The density of AlIn3Sb2As2 (C2) should reach 5.283 g/cm³ within 0.006 g/cm³. The biaxial strain in the (100) plane is varied to find the point. Method: MACE-MPA-0+D3(BJ), program: MACE. The available settings are -1.6, -0.8, 0, +0.8 and +1.6 %. No others can be run.

The search starts at 0 %, which gives 5.314 g/cm³. Stretching a crystal usually lowers its density. The value so far is too high. So +1.6 % is tried next. It gives 5.261 g/cm³.

Drawing a straight line through the two latest runs points to about +0.94 %. So the next run is at +0.8 %, which gives 5.287 g/cm³. This lies within the tolerance. The search ends.